We want a crystal among 8 crystals of space group Imm2 whose bulk modulus is 59.9 GPa to within 7.0 GPa. Each candidate is calculated separately with MACE-MPA-0 in MACE.

Earlier calculations give the volume per atom of each candidate:

```
candidate	volume per atom (Å³)
Al3Ga2Sb4As	28.5
CaRu2PbO6	12.3
CaMg3CdO5	11.5
MnFeCo2	11.6
NbWMoSi6	13.9
W3MoC4	10.3
Ge2SeS3	20.7
TaNbCS	13.6
```

Earlier calculations on crystals of space group Imm2 show volumes per atom and bulk moduli mostly moving in opposite directions: a larger volume per atom tends to come with a lower bulk modulus. The search relies on this.

CaMg3CdO5 is calculated first and gives 130.0 GPa. To bring the value down, the next choice has a larger volume per atom: NbWMoSi6, with 13.9 Å³, giving 236.7 GPa. Contrary to what its volume per atom suggests, the value for NbWMoSi6 moved away from the target. Factors other than the volume per atom matter, and the search goes on. To bring the value down, the next choice has a larger volume per atom: Ge2SeS3, with 20.7 Å³, giving 57.4 GPa. That matches the target of 59.9 GPa, and the search among the crystals stops here.